### MgZnO2 (R3m): finding the pressure that gives the wanted density

Aim: find the pressure at which MgZnO2 (R3m) has a density of 4.318 g/cm³, within 0.010 g/cm³. The runs use PBEsol in VASP. The set-up allows 0, 2, 4 and 8 GPa only, so any answer has to come from one of these.

A first calculation at 0 GPa comes out at 4.260 g/cm³. Current result too low. Physically, pressure raises the density. That points towards 2 GPa, which returns 4.322 g/cm³. That is within the tolerance of the target, so the search stops here after two runs. An interpolation between the runs suggests that 4.318 g/cm³ itself would come at roughly 1.87 GPa.